The task is to find, among 14 crystals that contain barium, one with a band gap of 2.1 eV, give or take 0.2 eV. Candidates are calculated one by one with PBE0@PBE in GPAW 26.7.0. The crystal structures had already been relaxed with PBE before these calculations were made.

The candidates and their known values of mean atomic mass are these:

| candidate | structure | mean atomic mass (u) |
|---|---|---|
| BaGa2As2 | P2_1/c | 85.3 |
| BaZr2PbO6 | Amm2 | 62.3 |
| BaMgTeSe | R3m | 92.1 |
| BaSnO3 | cubic perovskite | 60.8 |
| Ba2HfS4 | I4/mmm | 83.1 |
| BaSrHf2O6 | Pmm2 | 67.8 |
| BaCaYBiO6 | F-43m | 57.1 |
| BaCd2P2 | P-3m1 | 84.8 |
| BaLiGaF6 | P312 | 36.4 |
| Ba2Hf2SO5 | Pmmm | 74.4 |
| Ba3ZrSn2O9 | P4/mmm | 59.0 |
| BaCdBiF | P4/nmm | 119.4 |
| BaSb2O6 | P-31m | 53.0 |
| BaClF | P4/nmm | 63.9 |

Among crystals that contain barium, a higher mean atomic mass has usually gone together with a smaller band gap. That pattern steers the search. Beginning with BaSb2O6, we obtain a band gap of 5.2 eV. Since the value is above the target, a crystal with a higher mean atomic mass comes next. Ba2HfS4, whose mean atomic mass is 83.1 u, yields 2.5 eV. A linear estimate from the two latest results places the target at about 87.6 u in mean atomic mass. BaGa2As2, at 85.3 u, is the closest remaining candidate, giving 2.3 eV. This is the crystal being sought, so the search ends here.